Using r2SCAN in VASP 6.6.1, we look for the biaxial strain in the (0001) plane at which Ta2Nb2VN5 (P-6m2) has an in-plane stress of 20.79 GPa, give or take 2.00 GPa. The available settings are -3, -1.5, +1.5 and +3 %. Calculations at any other setting cannot be requested.

At -1.5 %, the first calculation gives -12.50 GPa. The next run uses +3 %. It was chosen because the value so far is too low and because more stretching needs more tensile stress. The result is 20.94 GPa. The result is within the tolerance, which ends the search.